### Setting the maximum zone-centre phonon frequency without LO shift of MgSiAs2 (I-42d) through adjustment of the pressure

For MgSiAs2 (I-42d), the pressure is sought at which the maximum zone-centre phonon frequency without LO shift equals 396 cm⁻¹ within 1 cm⁻¹. The search uses PBEsol as implemented in VASP 6.6.1. Runs may be carried out at 0, 0.5, 1 and 2 GPa, and at no other settings.

A first calculation at 0 GPa returns 389 cm⁻¹. The first run was made at one end of the range of settings, and its value came out too low. Only settings on one side of it therefore remain, so 1 GPa was run next, giving 396 cm⁻¹. The target is reached to within tolerance, and the search ends.